The question is which share of I replaced by Br brings the formation energy of Ti2I3Cl3 (Pm) to -1.47 eV/atom, with a tolerance of 0.01 eV/atom. It is answered with PBE+D3(BJ) calculations in GPAW. The available settings are limited to 0, 33.3, 66.7 and 100 %.

The first run, at 0 %, gives -1.41 eV/atom.

The first run used the setting at one end of the range. Its value was too high. Only settings on one side are left, so 33.3 % is next. It gives -1.47 eV/atom.

This meets the target within the tolerance. The search ends after two runs.